The question addressed here is at which biaxial strain in the (001) plane the mean nearest-neighbour distance of Ti3IrSi4 (Pm) comes to 2.505 Å within 0.003 Å. Calculations with PET-OMat-S in UPET provide the answer. Calculations are available only at the settings -1.6, -0.8, 0, +0.8 and +1.6 %.

The opening run is made at +1.6 % and gives 2.519 Å. Physical reasoning fixes the next step. The present value is too high, and stretching a crystal usually moves its atoms apart, so the search continues with +0.8 %, giving 2.504 Å. This satisfies the tolerance, which concludes the search. The runs, interpolated, indicate that 2.505 Å is met exactly at about +0.853 %.